**Crystals of space group P3m1: looking for a chosen Debye temperature**

Among 11 crystals of space group P3m1, we want one whose Debye temperature comes to 341 K, within 9 K. Calculations run one candidate at a time with MACE-MPA-0 in MACE 0.3.16. For each candidate, the mean nearest-neighbour distance from earlier calculations is as follows.

```
candidate   mean nearest-neighbour distance (Å)
MgCd2Co3O6                                2.021
Si3GeSn2                                  2.451
HfV2CN2                                   2.114
TiNbN2                                    1.958
HfWN                                      2.168
ZnCdO2                                    2.048
Mg4TeSe2S                                 2.593
Mg3Cd5O8                                  2.090
Mg3HgSeS3                                 2.510
ZnCd2Se3                                  2.590
GaIn3As2N2                                2.291
```

Among crystals of space group P3m1, a larger mean nearest-neighbour distance has mostly gone with a lower Debye temperature in earlier results. We use that to guide the choice.

The search begins with Mg3Cd5O8. Its Debye temperature is 302 K. Too low a value calls for a smaller mean nearest-neighbour distance. The candidate MgCd2Co3O6, with 2.021 Å, is calculated next and gives 309 K. That is too low, so a crystal with a smaller mean nearest-neighbour distance is next: TiNbN2, whose mean nearest-neighbour distance is 1.958 Å. It gives 458 K. We are closing this search with no hit. Judging by the results so far and the rule we searched by, the mean nearest-neighbour distance of the wanted crystal should lie between 1.958 Å and 2.021 Å. None of the untried candidates has a mean nearest-neighbour distance in that interval. The closest was MgCd2Co3O6, with 309 K.